The pressure that gives Nb4VC5 (R-3m) a chosen lattice parameter a

For Nb4VC5 (R-3m), the lattice parameter a depends on pressure. The aim is a value of 3.0977 Å, within 0.0009 Å. The calculations are done with PBEsol in the unnamed plane-wave code. The settings at which a calculation may be performed are restricted to 0, 2, 4 and 6 GPa.

The search begins at 0 GPa. There the value is 3.1107 Å. So far the result was too high. It is known that pressure usually shortens the lattice parameters. That pointed to 2 GPa as the next setting. The run gave 3.1043 Å. A linear estimate puts the target near 4.1 GPa. The nearest setting available is 4 GPa. There the result is 3.0980 Å. The value is close enough to the target. No further runs are needed.